Here we search for the biaxial strain in the (0001) plane at which the volume per atom of WSeS (P-3m1) equals 18.23 Å³ to within 0.06 Å³, using PBE+D3(BJ) in GPAW. The workflow supports runs at -2, -1, 0, +1 and +2 % and at no other settings.

To begin with, we calculate at 0 % and get 18.56 Å³. The value so far is too high. Since stretching a crystal usually gives it more volume, the next setting to try is −2 %, which gave 17.95 Å³. The linear estimate from the last two runs is about −1.1 %. The nearest setting we can use is −1 %, and it gives 18.26 Å³. That is inside the tolerance for a target of 18.23 Å³, so we stop after three runs.